Finding the thickness of a film with (010) faces that gives NiAs2 (Pnnm) a target density of states near the Fermi level

Goal: a density of states near the Fermi level of 0.414 states/eV per atom (tolerance 0.020 states/eV per atom) for NiAs2 (Pnnm), by adjusting the thickness of a film with (010) faces. Method: LDA in GPAW. All structures used here had first been relaxed with PBEsol. Only the settings 5.8, 8.6, 11.5 and 14.4 Å are open to me for calculations.

I started at 8.6 Å and obtained 0.485 states/eV per atom. With the value too high and only one run done, I chose 5.8 Å as a probe. It gave 0.815 states/eV per atom. That moved away from the target. I turned to the other side and tried 11.5 Å, which gave 0.484 states/eV per atom. That moved toward the target but fell short. Going further, to 14.4 Å, gave 0.427 states/eV per atom. The result lies within the tolerance of the target, so no further runs are needed.